The question is which shear strain between [100] and [010] gives BaSrHf2O6 (Imm2) a band gap of 5.646 eV, to within 0.005 eV. I answered it with HSE06@PBE calculations in GPAW. The crystal structures used here were relaxed with r2SCAN first. Runs are only available at 0, +1.12, +2.25 and +3.38 %.

First run at +3.38 %, result 5.537 eV. +1.12 % comes next, because the first run sat at the limit of the settings and fell short, leaving only one side. It gives 5.631 eV. That moved the right way but too little. At 0 % I get 5.655 eV. There is no setting that hits 5.646 eV. It falls between the results of the adjacent settings 0 % and +1.12 %, both outside the tolerance. Closest: 0 %, with 5.655 eV. By linear interpolation the target corresponds to about +0.4 %.